At what biaxial strain in the (010) plane does Al2InN3 (Cm) reach a volume per atom of 12.366 Å³, within 0.040 Å³? I addressed this with a series of PBE calculations in VASP. Calculations can be carried out only at the following settings: -2.4, -1.2, 0, +1.2 and +2.4 %.

The initial calculation at +1.2 % resulted in 12.462 Å³. The value obtained so far was too high. Since stretching a crystal usually gives it more volume, I chose -1.2 % as the next setting, which gave 12.071 Å³. With the target enclosed by the runs at -1.2 % and +1.2 %, the next calculation used 0 % and yielded 12.260 Å³. For the adjacent settings 0 % and +1.2 %, the results enclose 12.366 Å³ but remain outside the tolerance. I found the closest agreement for +1.2 %, with 12.462 Å³. Linear interpolation between 0 % and +1.2 % suggests that the target corresponds to about +0.6 %.